## Screening crystals of space group R32 that contain oxygen by effective hole mass

The task was to find, among 9 crystals of space group R32 that contain oxygen, one whose effective hole mass was 0.844 mₑ within 0.050 mₑ. Candidates were calculated one at a time with PBE in the unnamed plane-wave code.

Values of band gap for all candidates were already available from earlier calculations:

```
candidate  band gap (eV)
NaLiTa2O6            3.0
SrTi2SnO6            1.3
GeSnO3               0.7
Sc4S3O3              1.4
YScAl2O6             4.0
YAl2BiO6             2.6
ScAl2BiO6            2.5
LaAl2BiO6            2.7
PbGeO3               1.0
```

In earlier results for crystals of space group R32 that contain oxygen, the effective hole mass was mostly larger when the band gap was larger. The candidates were chosen with this in mind.

First, SrTi2SnO6 was calculated and gave 1.057 mₑ. The value exceeded the target, so we moved to a smaller band gap and took PbGeO3 (1.0 eV), which gave 0.811 mₑ. This crystal was the one sought, which ended the search.